At which biaxial strain in the (10-10) plane does the strain normal to the plane of Li8SnO6 (R-3) reach 0.7 %, within 0.1 %? We answer this with PBEsol calculations in VASP 6.6.1. The choice is limited to -2, -1, +1 and +2 %. A run at a setting in between is not possible.

Our first calculation is at -2 %. It yields 1.4 %.

The last run gives a value that is too high. The next setting follows from the fact that a crystal that is stretched in a plane usually gets thinner across it. It is -1 %, and it gives 0.7 %. The result lies within the tolerance of the target value. We stop.